Among 11 films that contain titanium, one with a work function of 4.42 eV, within 0.03 eV, is sought. Each candidate gets a separate PBE calculation in Quantum ESPRESSO.

The mean nearest-neighbour distance of every candidate is known from earlier calculations:

| candidate | crystal structure | film | mean nearest-neighbour distance (Å) |
|---|---|---|---|
| TiAl4Mo(100) | P2/m | 12.2 Å | 2.671 |
| Ti4Ta(10-10) | – | 13 Å, Ta at the surface | 2.810 |
| ZrTiSi4(010) | Amm2 | 7.2 Å | 2.501 |
| TiCo(110) | CsCl type | 10.5 Å | 2.504 |
| TiSiGe(001) | C2/c | 4.3 Å | 2.528 |
| Zr3Ti2N5(100) | C2/m | 10.6 Å | 2.118 |
| TiSi(100) | Cmmm | 10.9 Å | 2.622 |
| Ti3Al2Cu(001) | P2/m | 13.6 Å | 2.683 |
| Ti3MoN2(010) | Imm2 | 8.4 Å | 2.024 |
| TiNbO4(001) | P2_1/c | 7.6 Å | 1.907 |
| TiTaMo2(010) | – | 9 Å, Ti at the surface | 2.713 |

For films that contain titanium, earlier results show mean nearest-neighbour distance and work function mostly rising together. A larger mean nearest-neighbour distance therefore points to a larger work function. First calculated is Ti3MoN2(010): 3.57 eV. A larger mean nearest-neighbour distance should raise the result, so TiCo(110) (2.504 Å) follows and gives 4.08 eV. This is too low, so the next candidate has a larger mean nearest-neighbour distance: TiTaMo2(010), at 2.713 Å. It gives 4.43 eV. This is the crystal the search was looking for.